Finding a crystal with a target volume per atom among crystals of four elements

The question is which of 9 crystals of four elements has a volume per atom of 13.1 Å³, within 0.6 Å³. The volume per atom was calculated for one candidate at a time, with PET-OMat-S in UPET 0.3.1. The candidates and their known mean atomic masses are as follows.

| candidate | structure | mean atomic mass (u) |
|---|---|---|
| K3NaCr2O8 | P-3m1 | 26.59 |
| Al2GaIn5S8 | C2 | 59.64 |
| LaCeRu2Sn2 | P-6m2 | 119.76 |
| Ag3AuPb3Sb | Pmm2 | 157.99 |
| Zn5TeSe2S2 | R3m | 67.66 |
| HfTiVN3 | C2/c | 53.22 |
| YScGa6N8 | C2/m | 41.52 |
| Zn3CdSeS3 | Cm | 60.46 |
| Al4GaBN6 | Cm | 22.71 |

As a guide, earlier results for crystals of four elements suggest that a higher mean atomic mass usually goes with a larger volume per atom, and candidates are chosen on that basis.

The first candidate is Al2GaIn5S8, with a calculated volume per atom of 24.8 Å³. The value is too high. Moving to a lower mean atomic mass, the next candidate was Al4GaBN6, with 22.71 u, and it gave 10.0 Å³. A linear estimate from the last two results points to a mean atomic mass near 30.45 u. The closest remaining candidate is K3NaCr2O8, at 26.59 u, which gives 16.7 Å³. After three runs, the search has not found a suitable crystal. The results and the guiding rule place the wanted mean atomic mass between 22.71 u and 26.59 u, yet no candidate left to try lies in that interval. The nearest value came from Al4GaBN6, with 10.0 Å³.